We screen 12 crystals of space group P2/m for a density of 12.10 g/cm³, allowing 0.30 g/cm³, with sequential PBEsol calculations in the unnamed code. All candidates come with a known mean atomic mass, given in the following table.

```
candidate     mean atomic mass (u)
Li2YSbTe4                    91.87
ZnCu7                        63.78
In2Ag9Bi                    117.45
Lu2Fe3Ru3Si4                 77.75
NaW2S4                       74.13
TaSbO5                       54.67
W3MoSi8                      72.68
ZrTaW2                      159.96
Mg2AlIn                      47.60
Fe3Ag4Pd3Pt2                109.04
TiNbMo2                      83.17
SrCaMg4Sb4                   71.20
```

Among crystals of space group P2/m, earlier results indicate that the mean atomic mass and the density mostly rise together, with a higher mean atomic mass pointing to a higher density. This guides the search. The search begins with NaW2S4, which yields 6.55 g/cm³. To bring the value up, we move to Fe3Ag4Pd3Pt2, which has a higher mean atomic mass (109.04 u). Its result is 12.27 g/cm³. With this result inside the tolerance, the search identifies this crystal and concludes after two runs.